We searched for the biaxial strain in the (11-20) plane that brought the Fermi velocity of TaNbC2 (P-6m2) to 3.305 ×10⁵ m/s, within 0.004 ×10⁵ m/s, using PBE calculations performed with PySCF 2.15.1. The grid of settings comprised -2.4, -1.2, 0, +1.2 and +2.4 % only.

The initial setting was 0 %, giving 3.312 ×10⁵ m/s. The value was too high. To establish which way to proceed, a second run was carried out at −2.4 %, with the result 3.399 ×10⁵ m/s.

The direction was therefore reversed, and the run at +1.2 % gave 3.294 ×10⁵ m/s. Although the target of 3.305 ×10⁵ m/s fell between the results of the adjacent settings 0 % and +1.2 %, neither was within the tolerance. The nearest result was 3.312 ×10⁵ m/s, obtained with 0 %. Interpolating linearly gave an estimate of about +0.5 % for the target.